# Finding the thickness of a film with (110) faces that gives Li2ClF (P4/mmm) a chosen ionisation energy

The aim is to find the thickness of a film with (110) faces at which the ionisation energy of Li2ClF (P4/mmm) reaches 7.88 eV, within 0.01 eV. Calculations with r2SCAN in VASP answer this. Runs could be carried out at 7.1, 11.8, 16.5 and 21.2 Å and at no other setting.

A first calculation is made at 11.8 Å. It yields 7.82 eV. The value falls short of the target. A second setting, 16.5 Å, is tried to see how the result responds. It gives 7.83 eV. A larger step in the same direction is needed. The run at 21.2 Å gives 7.88 eV. With this result, the target of 7.88 eV is met within the tolerance. The search is complete.